Goal: among 15 crystals of four elements, one with a band gap of 3.8 eV, within 0.2 eV. I run LDA in VASP on the candidates one after the other. Geometries: relaxed earlier with PBEsol, then kept fixed for these calculations. For each candidate I already have the mean atomic mass:

| candidate | mean atomic mass (u) |
|---|---|
| NbW2CN2 (Pm) | 83 |
| HfTa2NbN4 (P2/m) | 86 |
| Cs2ScCuCl6 (P-3m1) | 59 |
| LuFeBC (P4mm) | 63 |
| TiInCo2N (P4/mmm) | 59 |
| Ca2ScNbO6 (Pmm2) | 31 |
| YAlAg2H8 (I-4) | 28 |
| LaScTa2O8 (Cm) | 56 |
| La2HfZnO6 (Fm-3m) | 62 |
| Ca2NbBiO6 (Pmm2) | 48 |
| HfTiTa2O8 (C222) | 60 |
| Na3AlSeC (Ima2) | 31 |
| HfW2SnS8 (C2/m) | 77 |
| MgZnSi2O6 (I222) | 24 |
| LaScBe2O5 (Cc) | 31 |

Previous results for crystals of four elements link a higher mean atomic mass with a smaller band gap in most cases, and I choose the next candidate with that in mind.

Candidate 1 is La2HfZnO6. Result: 1.8 eV. That is too low, so next is a crystal with a lower mean atomic mass: Ca2ScNbO6, at 31 u. It gives 2.4 eV. Too low. I moved to MgZnSi2O6, whose mean atomic mass is lower (24 u), and got 3.8 eV. MgZnSi2O6 meets the target with 3.8 eV, after three runs.